We wanted to find the biaxial strain in the (001) plane at which the band gap of Mg4ZrSnO8 (P2/m) came to 4.11 eV, within 0.03 eV, and answered this with r2SCAN calculations in VASP. The available settings were 0, +1.5, +3 and +4.5 %, and no calculations were made between or beyond them.

Starting at 0 %, we found 4.28 eV. With the first run at the end of the available range and its result too high, every remaining candidate lay on one side. We took +1.5 % next and obtained 4.13 eV. With the result inside the tolerance around the target of 4.11 eV, the search finished after two runs.